Adjusting biaxial strain in the (100) plane to reach a target volume per atom in Zn3WN4 (Pmn2_1)

For Zn3WN4 (Pmn2_1), the question is which biaxial strain in the (100) plane gives a volume per atom of 11.654 Å³, with a tolerance of 0.020 Å³. The runs use PBEsol in VASP. Calculations are available only at -3.6, -2.4, -1.2 and 0 %.

Starting at -2.4 %, the result is 11.808 Å³. The value found up to this point is too high. Stretching a crystal usually gives it more volume, so the search moves to -3.6 %, where the result is 11.664 Å³. Since the value is now within the tolerance, no further runs are needed. The search took two runs in all.